Calculations with PBEsol in GPAW 26.7.0 are used to find, among 9 crystals that contain niobium, one whose density of states near the Fermi level is 0.596 states/eV per atom within 0.040 states/eV per atom. Candidates are taken one at a time.

Values of the mean nearest-neighbour distance for all candidates, obtained in earlier calculations, are collected in the table below.

\begin{tabular}{lrr}
\hline
candidate & structure & mean nearest-neighbour distance (Å) \\
\hline
NbRu2 & cubic Laves & 2.667 \\
TaNb2WP4 & Amm2 & 2.484 \\
TaNbC & P3m1 & 2.178 \\
Ti2NbCN2 & I4mm & 2.104 \\
NbMn2Al & Heusler & 2.571 \\
YNb & CsCl type & 3.075 \\
TiNbSiC & R3m & 2.271 \\
ScNbSn4 & I422 & 2.909 \\
NbWSi3Ge & Cm & 2.638 \\
\hline
\end{tabular}

In earlier results for crystals that contain niobium, a higher density of states near the Fermi level was mostly found where the mean nearest-neighbour distance was larger. This relation, limited to crystals that contain niobium, is used to select candidates.

For YNb, the first candidate, the density of states near the Fermi level comes out at 1.813 states/eV per atom. This is too high, so the next candidate has a smaller mean nearest-neighbour distance: TiNbSiC, with 2.271 Å. It gives 0.585 states/eV per atom. The calculation for TiNbSiC gives 0.585 states/eV per atom, which lies within the tolerance. The search ends here, after two runs.